At which pressure does the Fermi velocity of Li2AuSn (F-43m) come to 11.4 ×10⁵ m/s, within 0.1 ×10⁵ m/s? The question was answered with LDA calculations carried out in GPAW 26.7.0. Runs are available at 0, 4, 8 and 16 GPa and at no other settings, which means the setting in question can only be one of these.

The first run, at 0 GPa, gives 10.8 ×10⁵ m/s. The first run sat at one end of the available settings, and its value came out too low. That left settings on one side only, so the search moved to 4 GPa, which gave 11.1 ×10⁵ m/s. From a straight line through the last two runs, the target should be reached at about 8.0 GPa. The next run is therefore made at 8 GPa, the nearest setting available, and gives 11.4 ×10⁵ m/s. That is close enough to 11.4 ×10⁵ m/s to fall within the tolerance, and no further runs were needed.